**GaAs (zinc blende): finding the share of As replaced by N that gives a chosen volume per atom**

We seek the share of As replaced by N at which the volume per atom of GaAs (zinc blende) comes to 20.98 Å³, within 0.70 Å³. Each run is a calculation with PBEsol in SIESTA 5.4.2. Calculations can be run only at the settings 0, 25, 50, 75 and 100 %.

A first calculation at 100 % gives 11.52 Å³.
The opening run sat at one end of the range of settings. Its value is too low. This leaves only the settings on one side. The search continues with 50 %, which yields 16.75 Å³.
A straight line through the last two runs reaches the target at about 10 %. The nearest available setting is 0 %, and it gives 23.11 Å³.
By a linear estimate, the target lies at about 17 %. The closest setting we can use is 25 %, which gives 19.76 Å³.
The results for 0 % and 25 % enclose the target of 20.98 Å³. These two settings are adjacent among those available. Neither is close enough to the target. The better of the pair is 25 %, at 19.76 Å³. A straight line through both results crosses the target at roughly 16 %.